**A target degree of spin polarisation near the Fermi level among crystals with the Heusler structure**

The aim is to find which of 12 crystals with the Heusler structure has a degree of spin polarisation near the Fermi level of 14.7 %, within 3.0 %. The degree of spin polarisation near the Fermi level is calculated for one candidate at a time with PBE in Quantum ESPRESSO. Earlier calculations give the following values of mean nearest-neighbour distance for the candidates.

```
candidate  mean nearest-neighbour distance (Å)
Mn2FeIr                                 2.5422
FeRu2Si                                 2.5562
MnAlPt2                                 2.6827
FePt2Ir                                 2.6852
GaNi2Ru                                 2.5369
Zr2TiAl                                 2.9604
MnRh2Sn                                 2.7247
Mn2AlW                                  2.5515
VOs2Si                                  2.5879
NiRh2Sn                                 2.6820
VCo2Si                                  2.4552
MnCo2Ge                                 2.4837
```

The choice was guided by earlier results for crystals with the Heusler structure, among which those with a larger mean nearest-neighbour distance mostly have a lower degree of spin polarisation near the Fermi level.

Starting with Zr2TiAl, the calculated degree of spin polarisation near the Fermi level is 1.5 %.

Since the value is too low, the next candidate is FePt2Ir, with a smaller mean nearest-neighbour distance of 2.6852 Å. Its result is 6.8 %.

The result is below the target, so we choose a crystal with a smaller mean nearest-neighbour distance, namely NiRh2Sn (2.6820 Å). It gives 74.4 %.

Since the value is too high, the next candidate is MnAlPt2, with a larger mean nearest-neighbour distance of 2.6827 Å. Its result is 17.2 %.

This crystal meets the target within the tolerance, which ended the search after four runs.